We looked for the biaxial strain in the (0001) plane at which WMoTe2Se2 (P3m1) has a minimum direct gap of 2.30 eV, to within 0.02 eV, using PBE0 in PySCF. The crystal structures had been relaxed with PBE+D3(BJ) before these calculations. The possible settings were 0, +0.75, +1.5 and +2.25 %, and runs were restricted to these.

We started at 0 %, which gave 2.41 eV. After the first run at the end of the range gave too high a value, the only settings left were on one side of it. We ran +0.75 % next. The result was 2.33 eV.

This moved toward the target without reaching it, so we continued to +1.5 %. The result was 2.25 eV. No setting met the target. +0.75 % and +1.5 % are neighbours among the available settings and their results bracket 2.30 eV, but neither was within the tolerance. The closest was +0.75 %, with 2.33 eV. A straight line between the two results reaches the target at about +1.03 %.